Which of 15 crystals that contain tungsten has a mean nearest-neighbour distance of 1.8939 Å, within 0.0300 Å? The mean nearest-neighbour distance was calculated for one candidate at a time with PBE in CP2K.

For every candidate, the mean atomic mass is known beforehand and given below.

| candidate | mean atomic mass (u) |
|---|---|
| Zr2HfW3N6 (P3) | 83 |
| VW2Si3Ge3 (Cm) | 80 |
| PtW3 (P2/m) | 187 |
| Nb2WO8 (Cmmm) | 45 |
| TiAlWMo (F-43m) | 89 |
| CrW (CsCl type) | 118 |
| ZrAg2WO6 (R-3) | 59 |
| V2WGe6 (C222) | 80 |
| WS3 (P2_1/c) | 70 |
| CoRuWMo (Pmmm) | 110 |
| CoNi2WSi8 (P2/m) | 49 |
| VW2Si6 (C2/m) | 65 |
| WSnC2 (P3m1) | 82 |
| W2MoSiGe5 (C2) | 95 |
| VW4N5 (P-6m2) | 86 |

Within crystals that contain tungsten, the mean atomic mass and the mean nearest-neighbour distance have mostly risen together in earlier results, those with a higher mean atomic mass having a larger mean nearest-neighbour distance. The next candidate is chosen accordingly. A first calculation on VW2Si3Ge3 yields 2.6164 Å. To lower the result, a candidate with a lower mean atomic mass is needed. Nb2WO8, at 45 u, gives 1.9128 Å. Since the value is within the tolerance, this crystal is identified as the one sought, and no further candidates need to be examined.